# Finding the biaxial strain in the (001) plane that gives Si2Ge3Sn (I-4m2) a chosen density

At which biaxial strain in the (001) plane does the density of Si2Ge3Sn (I-4m2) reach 4.39 g/cm³, within 0.01 g/cm³? Calculations with PBE in CP2K 2026.2 answer this. The choice is limited to -1.5, -0.75, 0, +0.75 and +1.5 %, since these are the only settings at which runs can be made.

The search starts at 0 %, with a result of 4.43 g/cm³.

It is known that stretching a crystal usually lowers its density. As the value obtained so far is too high, the search moves to +0.75 %, and the result there is 4.39 g/cm³. Since this falls within the tolerance, the search is complete after two runs.